## Screening crystals that contain yttrium for a target band gap

Among 11 crystals that contain yttrium, one with a band gap of 0.506 eV, within 0.070 eV, is sought. Candidates are calculated one at a time with PBE in CP2K 2026.2. The mean nearest-neighbour distance of each candidate is known from earlier calculations:

```
candidate    structure  mean nearest-neighbour distance (Å)
YAlSe3             R3c                                 2.61
YSc4AlIn2N8         Pm                                 2.22
YGa2N3          P2_1/m                                 2.00
YRe2SiB           Cmcm                                 2.27
BaY2CuO5          Immm                                 2.25
YScAl2Ga4N8      I-4m2                                 1.97
YSc2GaN4        I4/mmm                                 2.20
YScAlBiO6           R3                                 2.05
Y2MgAlIr2         Pmma                                 2.79
KYPt2P2           Pmm2                                 2.61
YRu2Si2         I4/mmm                                 2.54
```

The choice is guided by earlier results for crystals that contain yttrium: where the mean nearest-neighbour distance is larger, the band gap is mostly smaller. Starting with YRe2SiB gives 0.000 eV. To bring the value up, YSc2GaN4 with a smaller mean nearest-neighbour distance (2.20 Å) is calculated next: 0.545 eV. The value falls inside the tolerance, so the search stops with this crystal.